**Screening of crystals with the Heusler structure for shear modulus**

This memo describes a search among 11 crystals with the Heusler structure for one with a shear modulus of 63.27 GPa, within 2.00 GPa. Candidates are calculated one by one with PBE in the unnamed plane-wave code.

The table below lists the formation energy of each candidate, as known from earlier calculations.

```
candidate  formation energy (eV/atom)
TiMnCo2                       -0.2930
LiAl2Co                       -0.3804
NbNiMo2                        0.2121
TiCo2Hg                       -0.0066
Hf2TiMo                        0.0479
Al2CoCu                       -0.3669
TiAlRu2                       -0.7430
MnCo2Si                       -0.4443
Mg2ZnAg                       -0.1588
Zn2RhRu                       -0.0697
LiZn2Ru                       -0.1054
```

For crystals with the Heusler structure, earlier results indicate that the shear modulus is mostly lower where the formation energy is higher. This trend is used to select the next candidate.

Starting with TiAlRu2, the calculation yields a shear modulus of 93.52 GPa. Since the result exceeds the target, the next candidate should have a higher formation energy. This is MnCo2Si (-0.4443 eV/atom), which gives 109.49 GPa. Against the expected tendency, MnCo2Si gives a result further from the target. The formation energy evidently does not determine the outcome on its own, and the search proceeds. To lower the result, the next crystal has a higher formation energy: Hf2TiMo, at 0.0479 eV/atom. Its calculation gives 36.68 GPa. Using a linear estimate from the last two results, the target corresponds to a formation energy of about -0.1319 eV/atom. LiZn2Ru is closest with -0.1054 eV/atom, and its calculation yields 38.26 GPa. Since the result falls short of the target, the next candidate should have a lower formation energy. This is Al2CoCu (-0.3669 eV/atom), which gives 63.30 GPa. This satisfies the target: Al2CoCu gives 63.30 GPa. The search ends here.